**Finding the biaxial strain in the (001) plane that gives Ba2CaWO6 (Fm-3m) the wanted in-plane stress**

The question is at which biaxial strain in the (001) plane the in-plane stress of Ba2CaWO6 (Fm-3m) reaches −5.158 GPa, within 0.400 GPa. I answered it with PET-MAD-S 1.6 calculations in UPET. The runs are limited to -1.6, -0.8, +0.8 and +1.6 %.

Starting at +1.6 %, I got 3.991 GPa. Right now the value is too high. Since more stretching needs more tensile stress, I moved to −0.8 %. The value there is −2.353 GPa.

A straight line through the last two runs reaches the target at about −1.86 %. The nearest available setting is −1.6 %, which gives −4.887 GPa. That is within the tolerance, so the search stops here.